## Search among crystals that contain hafnium for a given shear modulus

For 8 crystals that contain hafnium, the aim is to find one with a shear modulus of 30.3 GPa (tolerance 5.0 GPa). The shear modulus was obtained one candidate at a time, using PET-OMat-S in UPET. Earlier calculations provide formation energy for all candidates, as summarised below.

\begin{tabular}{lrr}
\hline
candidate & structure & formation energy (eV/atom) \\
\hline
HfVGe2 & R-3m & -0.236 \\
HfCrN2 & P3m1 & -0.922 \\
Zr3HfN4 & P-6m2 & -1.772 \\
Hf3VN4 & Imm2 & -1.531 \\
HfVN2 & P4/mmm & -1.376 \\
HfTi6C7 & R-3m & -0.864 \\
HfTiGe2 & R-3m & -0.525 \\
Hf4CN3 & Pm-3m & -1.644 \\
\hline
\end{tabular}

Earlier results for crystals that contain hafnium indicate that those with a higher formation energy mostly have a lower shear modulus, and the choice was guided by this. For Hf3VN4, taken as the first candidate, 139.4 GPa is obtained. As the result is above the target, HfTiGe2 was chosen next for its higher formation energy (−0.525 eV/atom). This gives 33.5 GPa. The search therefore stops here, since this is the crystal that was sought.